At which biaxial strain in the (001) plane does the mean nearest-neighbour distance of CuRh2Se4 (spinel) come to 2.4096 Å, within a tolerance of 0.0020 Å? This is established through calculations with r2SCAN using GPAW 26.7.0. Results can be obtained at -1.6, -0.8, 0, +0.8 and +1.6 %, and at no other settings.

At 0 %, the first run produces a value of 2.4243 Å. The result so far is too high. The relation that stretching a crystal usually moves its atoms apart determines the side on which the search continues, and the calculation at -0.8 % yields 2.4161 Å. According to a linear estimate from the last two runs, the target lies at about -1.43 %. The calculation is carried out at -1.6 %, the nearest available setting, and produces 2.4090 Å. The value falls within the accepted tolerance, which brings the search to an end after three runs.